**A search through crystals that contain chlorine for a specific minimum direct gap**

To find which of 12 crystals that contain chlorine has a minimum direct gap of 4.418 eV within 0.200 eV, I calculated the minimum direct gap for one candidate at a time with HSE06 in VASP. Before these calculations, the structures had been relaxed with a different method, PBEsol. The mean atomic mass of each candidate, known in advance, is listed here.

```
candidate     structure  mean atomic mass (u)
Cs2Au2Br3Cl3       Fmm2                   101
Cs2ScAgCl6        P-3m1                    63
Au2BrCl            P3m1                   127
Cs2PtCl6          Fm-3m                    75
CsKICl           P4/mmm                    84
Cu2AgCl3          I-4m2                    57
BiClO            P4/nmm                    87
Cs2NaInCl6        Fm-3m                    62
Cs2AgAsCl6        Fm-3m                    66
Na2BH4ClO4       P4/nmm                    13
RbCl          rock salt                    60
Cs2NaSbCl6        Fm-3m                    62
```

Looking at earlier results for crystals that contain chlorine, the ones with a higher mean atomic mass mostly show a smaller minimum direct gap, so the mean atomic mass serves as a guide in the choice. The first candidate is Cs2NaInCl6, and its minimum direct gap comes out at 4.648 eV. The result is above the target, so I moved to a crystal with a higher mean atomic mass, namely Cs2AgAsCl6 (66 u). That gives 3.212 eV. The result is below the target, so I moved to a crystal with a lower mean atomic mass, namely Cs2ScAgCl6 (63 u). That gives 4.462 eV. So this crystal is the one, found after three runs.